## Finding among crystals that contain lanthanum a crystal with a target effective hole mass

The exercise asked which of 13 crystals that contain lanthanum had an effective hole mass of 1.95 mₑ, within 0.08 mₑ. The effective hole mass was calculated with PBEsol in VASP, one candidate at a time. Earlier calculations had given the minimum direct gap for every candidate. These values are collected in the following table.

```
candidate      structure  minimum direct gap (eV)
LaYSe3              P3m1                    1.609
LaScO3             P-3m1                    2.913
LaYSc2O6          P4/mmm                    2.487
K2LaAlTe4           C2/m                    0.354
Li3La2YO6           C2/m                    3.338
LaScAl2O6         P2_1/c                    3.471
KLaHf2S6          P4/mmm                    0.693
LaYAl2O6              R3                    4.161
La2MgHfO6            R-3                    4.544
La4Cu2AgAuSe8         P2                    0.954
LaYSc2O6            P3m1                    3.384
LaIn2BiO6            R32                    2.051
La4Ti3O12            R-3                    2.953
```

The choice was guided by earlier results for crystals that contain lanthanum: among them, a larger minimum direct gap mostly came with a larger effective hole mass. Starting with LaYSc2O6 (P4/mmm), we found an effective hole mass of 0.69 mₑ. The value lay below the target, so the search moved to a larger minimum direct gap. For LaYAl2O6, with 4.161 eV, the calculation gave 1.92 mₑ. With the value inside the tolerance around the target of 1.95 mₑ, this crystal was the answer, found after two runs.